Finding the pressure that gives Li2BiSbO6 (P4/m) the wanted change in volume per atom

At which pressure does the change in volume per atom of Li2BiSbO6 (P4/m) come to -2.12 %, within 0.20 %? Calculations with PET-MAD-S 1.6 in UPET answer this. Calculations can be run only at the following settings: 3, 6, 9 and 12 GPa.

The search begins at 9 GPa. The result is -5.62 %. The value is below the target. With only one run it is not yet clear which direction raises it, so the next run is at 12 GPa, which gives -7.13 %. A linear estimate from the last two runs puts the target at about 2.0 GPa. We run the nearest available setting, 3 GPa, and get -2.13 %. That is within the accepted range of the target, so the search finishes here.